Which of 14 sheets that contain tin has an electron affinity of 4.647 eV, within 0.070 eV? We calculate the electron affinity for one candidate at a time, with HSE06@PBE in GPAW 26.7.0. We take the structures as relaxed with PBE+D3(BJ).

For each candidate, earlier calculations provide the band gap. We list these values below.

<table>
<tr><th>candidate</th><th>form</th><th>band gap (eV)</th></tr>
<tr><td>GeSnS4</td><td>2 layers</td><td>1.61</td></tr>
<tr><td>SnSe2</td><td>parallel, Se over Sn</td><td>1.05</td></tr>
<tr><td>SnO</td><td>3 layers</td><td>2.47</td></tr>
<tr><td>ZrSn2S6</td><td>single layer</td><td>1.89</td></tr>
<tr><td>HgSnSe2</td><td>4 layers</td><td>1.05</td></tr>
<tr><td>SiSn3S8</td><td>2 layers</td><td>1.99</td></tr>
<tr><td>ZrHfSn2S8</td><td>single layer</td><td>2.22</td></tr>
<tr><td>SnPbI4</td><td>single layer</td><td>2.82</td></tr>
<tr><td>PtSnS4</td><td>3 layers</td><td>1.86</td></tr>
<tr><td>ZrSnSe3S</td><td>single layer</td><td>1.60</td></tr>
<tr><td>GeSn2Se6</td><td>3 layers</td><td>0.90</td></tr>
<tr><td>HfSn2Se6</td><td>single layer</td><td>1.00</td></tr>
<tr><td>SnS2</td><td>parallel, S over a deeper S</td><td>2.29</td></tr>
<tr><td>HfSn2SeS5</td><td>single layer</td><td>1.40</td></tr>
</table>

Among sheets that contain tin, a larger band gap mostly goes with a smaller electron affinity, as earlier results show. This guides our next pick.

ZrSnSe3S goes first. It gives 4.856 eV.

We need a lower value, so we move to a larger band gap. PtSnS4 has 1.86 eV and gives 4.678 eV.

So this crystal is the one we want. The search ends.